We ask at which biaxial strain in the (001) plane the density of ScGeSe2I (I-4m2) reaches 4.661 g/cm³, within 0.009 g/cm³, and answer this with calculations using LDA in CP2K 2026.2. Only the settings -2.4, -1.6, -0.8 and 0 % enter the calculations, so the answer must come from among them.

The search starts at 0 %, where the result is 4.641 g/cm³. The search now has a value that is too low. Because stretching a crystal usually lowers its density, it turns to -1.6 %, and this run produces 4.737 g/cm³. The target sits between the values at -1.6 % and 0 %. The intermediate setting -0.8 % gives 4.688 g/cm³. No available setting meets the target. The target of 4.661 g/cm³ lies between the results for -0.8 % and 0 %, which are neighbours, and 0 % comes closest with 4.641 g/cm³. Linear interpolation between them places the target near -0.34 %.